Among 10 crystals of two elements, we are looking for one whose maximum zone-centre phonon frequency without LO shift is 259 cm⁻¹, to within 10 cm⁻¹. Each candidate is calculated in turn with PET-OMAD-S in UPET 0.3.1. For every candidate, the mean atomic mass is known in advance and listed below.

```
candidate          mean atomic mass (u)
Ga9Pb (C2)                           83
Si5Sn (P2/m)                         43
Nb2Mo (CdI2 type)                    94
Ta3Mo4 (C2/m)                       132
TiAu4 (I4/m)                        167
Si2Ge (Imm2)                         43
RhTe (NiAs type)                    115
HfS2 (P2_1/c)                        81
PbS (rock salt)                     120
YPt3 (Cu3Au type)                   169
```

For crystals of two elements, earlier results point to an opposite trend: a higher mean atomic mass mostly means a lower maximum zone-centre phonon frequency without LO shift. That trend guides our choice.

Our first calculation is for TiAu4, with a result of 200 cm⁻¹.

Too low. The next candidate should have a lower mean atomic mass, so we pick Ta3Mo4, with 132 u, and get 263 cm⁻¹.

This is the crystal we were looking for.